Finding the biaxial strain in the (001) plane that gives LaMnAu2 (P4/mmm) a target density of states near the Fermi level

This workflow searches for the biaxial strain in the (001) plane that brings the density of states near the Fermi level of LaMnAu2 (P4/mmm) to 0.675 states/eV per atom (tolerance 0.004 states/eV per atom). Each run is a PBE calculation in FLEUR. Before these calculations, all structures had been relaxed with PBEsol. Runs are possible at -1, 0, +1 and +2 % and at no other setting.

The search begins with a run at 0 %. The result is 0.648 states/eV per atom. Since the value is too low and one run gives no sense of direction, +1 % is tried next. The result is 0.677 states/eV per atom. This lies within the tolerance, so the search ends.